Which strain along [110] under uniaxial stress gives BP (zinc blende) a volume per atom of 11.85 Å³? The tolerance is 0.01 Å³. Runs with GFN1-xTB in tblite settle this. Each run must use one of the settings -1.5, -1, -0.5 and 0 %.

The first run, at 0 %, gives 11.97 Å³. The value so far is too high. It is known that stretching a crystal usually gives it more volume. The next setting is chosen on the side this points to. That setting is -1 %. It gives 11.89 Å³.

The last two runs define a straight line. It meets the target at about -1.50 %. At -1.5 %, the nearest setting, the value is 11.85 Å³. The tolerance is met. The search is complete after three runs.

The table below lists all runs in the order in which they were made.

\begin{tabular}{lr}
\hline
strain (\%) & volume per atom (Å³) \\
\hline
0 & 11.97 \\
-1 & 11.89 \\
-1.5 & 11.85 \\
\hline
\end{tabular}